Among 10 films that contain sulfur, one with an electron affinity of 4.066 eV, within 0.060 eV, is wanted. Calculations with LDA in VASP treat one candidate at a time. A separate relaxation with r2SCAN supplied the crystal structures.

The band gap of each candidate has been calculated before. The table that follows reports these results.

| candidate | crystal structure | film | band gap (eV) |
|---|---|---|---|
| HfSnS4(110) | Imma | 10.3 Å | 1.06 |
| InAgS2(010) | Pna2_1 | 8.2 Å | 1.21 |
| Hg2TeS(11-20) | R3m | 6.6 Å | 0.69 |
| Zn3Se2S(100) | Cmc2_1 | 17.6 Å | 1.73 |
| Ag2S3(100) | Fdd2 | 9.0 Å | 0.76 |
| Lu2S3(0001) | R-3c | 6.0 Å | 1.71 |
| HgGeS(11-20) | P3m1 | 5.3 Å | 1.04 |
| ReMoTe2S2(110) | Imm2 | 10.0 Å | 0.18 |
| Mg4Se3S(11-20) | P-6m2 | 11.1 Å | 2.04 |
| CdS(10-10) | wurtzite | 3.6 Å | 1.87 |

Among films that contain sulfur, a larger band gap has in earlier results mostly gone together with a smaller electron affinity. The search draws on this tendency.

1. We begin with Lu2S3(0001), which gives 3.192 eV.
2. The value lies below the target. A smaller band gap is called for, and Ag2S3(100), at 0.76 eV, gives 4.947 eV.
3. The straight line through the previous two results points to a band gap of about 1.24 eV. The nearest candidate left is InAgS2(010), whose band gap is 1.21 eV. The result is 4.881 eV.

The rule that guided the search, together with the results obtained, points to a band gap between 1.21 eV and 1.71 eV. No candidate that remains untried has a band gap in this range. The search therefore ends here without a result. Of the crystals computed, InAgS2(010) came closest, with 4.881 eV.